The question was which of 10 films that contain tin has a work function of 4.167 eV, within 0.030 eV. The work function was calculated with PBE in the unnamed plane-wave code, for one candidate at a time. From earlier calculations, the following values of mean nearest-neighbour distance are available for the candidates:

| candidate | crystal structure | film | mean nearest-neighbour distance (Å) |
|---|---|---|---|
| Nb2VSn(010) | Ama2 | 3.7 Å | 2.56 |
| PtSi2SnC2(010) | Imm2 | 8.1 Å | 1.98 |
| InSn(10-10) | NiAs type | 8.0 Å | 3.07 |
| Sn2SeS(11-20) | R-3m | 6.3 Å | 2.81 |
| SnGeSiC(11-20) | R3m | 9.4 Å | 2.07 |
| Si3GeSnC3(11-20) | P3m1 | 8.5 Å | 1.96 |
| IrSn4(110) | Ccce | 11.3 Å | 2.71 |
| NiAuSn8(010) | C222 | 11.6 Å | 2.73 |
| SiGe2Sn3C6(010) | Cm | 5.1 Å | 1.89 |
| LaNi2SiSn(100) | I4mm | 4.3 Å | 2.41 |

Among films that contain tin, earlier results indicate that the work function is mostly smaller where the mean nearest-neighbour distance is larger. This served as a guide in the search.

The search was started with InSn(10-10), which gave 4.060 eV.

Too low a result was obtained, and the next candidate, Sn2SeS(11-20), was picked for its smaller mean nearest-neighbour distance of 2.81 Å. Its result is 4.177 eV.

This lies within the tolerance, and the search was stopped after two runs, with this crystal as the result.